**A target density among crystals that contain tin**

We calculate the density of 8 crystals that contain tin one by one with HSE03 in the unnamed plane-wave code until one reaches 4.7 g/cm³ within 0.2 g/cm³.

The mean atomic mass of each candidate is already known and appears in the following table.

```
candidate,mean atomic mass (u)
InCuSn (R-3m),99.03
In2Au2SnSb (R3m),144.01
ZnCu2SnSe3S (Cm),72.52
AuSn4 (Ccce),134.36
CdCu2SnSe3S (Cm),78.40
CuAuSn (R-3m),126.41
CaCu2SnSe3S (Cm),69.36
CuAgSn (R-3m),96.71
```

Earlier results for crystals that contain tin show that those with a higher mean atomic mass mostly have a higher density. This guides the choice of candidates.

1. We begin with CuAuSn, which gives 10.8 g/cm³.
2. This is too high, so we turn to a crystal with a lower mean atomic mass: CaCu2SnSe3S, with 69.36 u, which gives 4.6 g/cm³.

With this value within the tolerance, the search has found its crystal after two runs.